Calculations with r2SCAN in VASP determine at which share of Ru replaced by Pt the lattice parameter a of AlRu (CsCl type) reaches 3.02 Å within 0.01 Å. Runs exist for 0, 37.5, 62.5, 87.5 and 100 % and for no other setting.

At 0 %, the first run yields 2.98 Å. The first run used an extreme setting and gave a value below the target, so only settings on one side remain. The next is 37.5 %, which gives 3.00 Å. The last step went the right way but not far enough, so the next run is at 62.5 %, further on. It gives 3.02 Å. The result matches the target of 3.02 Å within tolerance, and no further runs are needed.

The following table collects all runs from the preceding description, in the order in which they were made.

```json
[
  {"share replaced (%)": 0, "a (Å)": 2.98},
  {"share replaced (%)": 37.5, "a (Å)": 3.00},
  {"share replaced (%)": 62.5, "a (Å)": 3.02}
]
```